**Identifying a crystal with a prescribed volume per atom among crystals of space group R-3**

We searched among 11 crystals of space group R-3 for one with a volume per atom of 23.17 Å³, within 0.50 Å³, calculating the volume per atom with LDA in SIESTA for one candidate at a time.

Each candidate's mean atomic mass was known beforehand and is given in the table below.

| candidate | mean atomic mass (u) |
|---|---|
| CaMo6S8 | 58.2 |
| CsAlC2O6 | 28.0 |
| LiTaO3 | 47.2 |
| Li8PbO6 | 23.9 |
| AlGaSe3 | 66.7 |
| AlGaO3 | 28.9 |
| Ni2PtSe6 | 87.4 |
| MnSnO3 | 44.3 |
| YScO3 | 36.4 |
| TiSn2Se6 | 84.3 |
| MgSiSe3 | 57.9 |

Earlier results for crystals of space group R-3 show that those with a higher mean atomic mass mostly also have a larger volume per atom, and this trend guided the choice among the candidates.

We began with AlGaSe3, for which the calculation yields 20.57 Å³. The value falls short of the target, and we therefore selected TiSn2Se6, whose mean atomic mass of 84.3 u is higher. Its calculation gives 23.49 Å³. This candidate is accordingly the crystal in question, which brought the search to an end.